This memo tracks a search through 11 aluminium vacancies in crystals that contain aluminium for a defect formation energy of 1.98 eV, within 0.30 eV. Each candidate is run separately with PET-OMat-S in UPET 0.3.1. Here is the outward shift of the neighbours of each candidate, taken from earlier calculations:

```
candidate   crystal structure                                                                               defect  mean outward shift of neighbours (Å)
Al6Ag                    C2/m                                Al vacancy (next to 1 Ag and 11 Al), cell of 27 atoms                                 −0.04
AlGaO3                    R3c                                                         Al vacancy, cell of 39 atoms                                  0.18
Al3BN4                  P-42m  Al vacancy (site 2 of 2), +2.4% biaxial strain in the (001) plane, cell of 31 atoms                                  0.18
Al4InN5                  R-3m                                           Al vacancy (site 2 of 2), cell of 39 atoms                                  0.09
MgAl2C2                 P-3m1                                                         Al vacancy, cell of 29 atoms                                  0.13
ZrAl2                P6_3/mmc                                           Al vacancy (site 2 of 2), cell of 35 atoms                                 −0.15
Al3P2N                   P3m1                                   Al vacancy (next to 3 N and 1 P), cell of 23 atoms                                  0.23
AlGaInN3                 P3m1                                           Al vacancy (site 1 of 2), cell of 35 atoms                                  0.40
Al5AsP4                  Imm2                                  Al vacancy (next to 1 As and 3 P), cell of 29 atoms                                 −0.10
AlB2Sb2As                P3m1                                                         Al vacancy, cell of 23 atoms                                 −0.22
Al2Ga3InP6                 R3                                           Al vacancy (site 1 of 2), cell of 23 atoms                                 −0.11
```

Within aluminium vacancies in crystals that contain aluminium, the defect formation energy is mostly higher when the outward shift of the neighbours is larger, based on earlier results. We lean on that here.

1. Starting with the Al vacancy in AlGaO3, we get a defect formation energy of 11.71 eV.
2. The result is above target, so a smaller outward shift of the neighbours is called for. The Al vacancy in ZrAl2 has −0.15 Å and comes out at 1.77 eV.

The search is done, since this crystal is the match. Total: two runs.